The question is which of these 13 crystals that contain hafnium has a Young's modulus of 121 GPa, within 10 GPa. The Young's modulus is calculated with PET-MAD-S 1.6 in UPET 0.3.1, one candidate at a time. Earlier calculations already provide the volume per atom of all candidates:

| candidate | structure | volume per atom (Å³) |
|---|---|---|
| ZrHf5Ga2N2 | Cm | 16.443 |
| Hf4TeSe2S5 | Cm | 24.679 |
| HfTa2CN2 | P3m1 | 11.233 |
| Hf4Si3Ge | P2/m | 17.831 |
| Hf2Te2HF3 | Fmmm | 23.440 |
| Zr3Hf3TiN7 | I4mm | 11.619 |
| HfSi4C5 | Cm | 11.313 |
| HfPt8Mo | P-1 | 15.688 |
| Hf3Ru3As2P | P-6 | 15.674 |
| Hf2TaNbC4 | Imma | 11.712 |
| Zr3Hf4C3N4 | I4mm | 12.221 |
| HfGe5N8 | I-4 | 11.923 |
| Hf4TaN5 | I4/mmm | 11.438 |

In earlier results for crystals that contain hafnium, the volume per atom and the Young's modulus mostly move in opposite directions. A larger volume per atom therefore points to a lower Young's modulus, and that guides the choice.

The first candidate is HfSi4C5, with a Young's modulus of 296 GPa. Too high. The next candidate is Hf4Si3Ge, whose volume per atom is larger at 17.831 Å³, and it gives 116 GPa. That is within the tolerance, so this crystal is the one being looked for.